Finding the strain along [110] under uniaxial stress at which SiO2 (P4_12_12) reaches a target minimum direct gap

Calculations with RPBE in GPAW 26.7.0 were used to determine the strain along [110] under uniaxial stress at which SiO2 (P4_12_12) attains a minimum direct gap of 5.736 eV, within 0.005 eV. All calculations were performed on structures relaxed beforehand with PBEsol. Within this study, runs can be made at -1, 0, +1 and +2 % and at no other setting.

The first run, at -1 %, gives 5.832 eV. 0 % was tried next, because the first run, made at the end of the range of settings, gave a value that was too high and left candidates on one side only. It gave 5.803 eV.

At +2 %, the setting closest to the linear estimate of +2.3 %, the result is 5.735 eV. This lies within the tolerance, and the search for 5.736 eV ended after three runs.